Runs with PBEsol in VASP were made to find the biaxial strain in the (100) plane at which Ba2Ca2Cu3HgO8 (P4/mmm) had an in-plane stress of 2.3 GPa, within 0.2 GPa. Calculations could be carried out only at -1.5, -0.75, +0.75 and +1.5 %.

A first calculation was made at -0.75 %. The result was -1.3 GPa. The current value was too low, and more stretching needs more tensile stress. Accordingly, +0.75 % was chosen as the next setting. Its run gave 1.2 GPa.

The last two runs, joined by a straight line, pointed to about +1.41 %. At +1.5 %, the closest available setting, the result was 2.4 GPa. This was within the tolerance of the target, and the search ended after three runs.